Among 12 crystals of four elements, one with an effective hole mass of 1.7 mₑ within 0.1 mₑ is sought. The calculations use vdW-DF-C09 in SIESTA, one candidate at a time. Listed here is band gap for the candidates, as found in earlier calculations.

| candidate | structure | band gap (eV) |
|---|---|---|
| Ga2Cu2SeS3 | C2 | 0.8 |
| Mg2HfTiO6 | P4/mmm | 0.9 |
| MgZnCd2Te4 | Cm | 1.1 |
| MgZnCd2S4 | Cm | 1.7 |
| BaNa2SiSe4 | I-42m | 2.4 |
| RbAlPBr | Cc | 2.1 |
| MgZn5Te3S3 | P31m | 0.3 |
| MgZnCd2Se4 | Cm | 1.1 |
| Ba2TiPbO6 | Fm-3m | 1.2 |
| ZrHf2Se3S3 | Cm | 0.4 |
| ScGe2SbTe5 | P3m1 | 0.4 |
| TiGe4SnO12 | C2 | 2.6 |

Earlier results for crystals of four elements show that those with a larger band gap mostly have a larger effective hole mass. This guides the choice among the candidates.

Starting with ScGe2SbTe5, the calculation gives 0.1 mₑ.

Too low. Next is RbAlPBr, whose band gap of 2.1 eV is larger, with a result of 1.7 mₑ.

Here the result is within the tolerance around the target 1.7 mₑ, so this is the crystal sought.